## Crystals of space group P3m1: selection by elastic constant C44

Calculations with PBE in the unnamed code, made for one candidate at a time, are used to identify which of 10 crystals of space group P3m1 has an elastic constant C44 of 78.30 GPa, within 2.00 GPa. The following table lists the mean nearest-neighbour distance of each candidate, known from earlier calculations.

```
candidate    mean nearest-neighbour distance (Å)
Mg3ZnHg2S6                                  2.46
ScAlP2                                      2.43
YScInN3                                     2.33
Al2AsP                                      2.41
Al3GaIn2As6                                 2.51
Nb2WCN2                                     2.21
MgZnSe2                                     2.51
In2CO                                       2.21
AlIn2N3                                     2.03
Zn2Hg2SeS3                                  2.45
```

Among crystals of space group P3m1, a larger mean nearest-neighbour distance has mostly gone with a lower elastic constant C44 in earlier results. The choice of candidate follows this.

The search starts with MgZnSe2, whose elastic constant C44 is found to be 16.26 GPa.

The value is below the target. Moving to a smaller mean nearest-neighbour distance, the search turns to YScInN3 (2.33 Å), which gives 78.45 GPa.

Since its value falls within the tolerance, this crystal is the one sought.